Task: among 12 crystals that contain sulfur, locate one whose band gap lies within 0.050 eV of 0.395 eV. Each candidate gets its own HSE06@PBE calculation in GPAW 26.7.0. Before these calculations, another method, PBE+D3(BJ), relaxes the crystal structures.

The mean atomic mass is already known for every candidate:

```
candidate	structure	mean atomic mass (u)
Sn3SeS5	Cm	66.16
Mo2SeS3	C2/m	61.18
ZrHfSe3S	P3m1	89.78
W2Se3S	P3m1	106.11
Bi4Sb4Te6Se5S	Pm	125.77
Sn3Se2S4	Cm	71.37
GaTlS2	P3m1	84.56
BiSbTeSeS	P2/m	113.87
ZnHg2S3	C2	93.79
Mo4Te3S5	Cm	77.24
Ga8SeS7	P3m1	53.82
Sb8Te5S7	Pm	91.83
```

The choice follows a trend from earlier results: in crystals that contain sulfur, the mean atomic mass and band gap mostly move in opposite directions, so a higher mean atomic mass points to a smaller band gap. BiSbTeSeS goes first, with a band gap of 1.016 eV. The result lies above the target. Next is Bi4Sb4Te6Se5S, whose mean atomic mass is higher (125.77 u), and it yields 0.363 eV. That settles it. This crystal is the one sought, found after two runs.